The formation energy of crystals of space group Imma and the selection of a candidate

To find which of 13 crystals of space group Imma reaches a formation energy of -3.336 eV/atom within 0.100 eV/atom, the candidates are calculated one by one with SevenNet-0 in SevenNet.

Listed in the following table is the mean nearest-neighbour distance of each candidate, as obtained in earlier calculations.

| candidate | mean nearest-neighbour distance (Å) |
|---|---|
| HfMnW | 2.6998 |
| SrPtRu | 2.8341 |
| TiSnS4 | 2.4731 |
| MoSnS4 | 2.4676 |
| PdSnS2 | 2.4508 |
| YAlIr | 2.7875 |
| YAlO3 | 1.9780 |
| ScMnCo | 2.5436 |
| ScAlO3 | 1.9343 |
| TiSnSe4 | 2.6051 |
| BaTi2SnO7 | 2.0389 |
| MnCo2Sn3 | 2.6257 |
| LaAlO3 | 2.0300 |

Within crystals of space group Imma, earlier results show that the formation energy is mostly higher where the mean nearest-neighbour distance is larger. This tendency guides the selection.

First, MoSnS4 is calculated, giving a formation energy of -0.508 eV/atom. The result is too high, so the next candidate should have a smaller mean nearest-neighbour distance: YAlO3, at 1.9780 Å, which gives -3.324 eV/atom. The tolerance is satisfied, which identifies this crystal as the one the search was looking for.